We seek the pressure at which HfAu2 (I4/mmm) has a volume per atom of 17.6 Å³, to within 0.1 Å³, and determine it with r2SCAN calculations in VASP 6.6.1. We are restricted to the settings 0, 2, 4 and 8 GPa, since these are the only ones for which calculations can be run.

The first run, at 0 GPa, gives 18.3 Å³.

The value so far is too high. Since pressure lowers the volume per atom, the next setting lies on the side that corrects this, and it is 4 GPa. It gives 17.9 Å³.

Drawing a straight line through the last two results, we expect the target at about 7.0 GPa. The closest setting we can use is 8 GPa. It gives 17.5 Å³.

This is close enough to the target, and no further run is needed.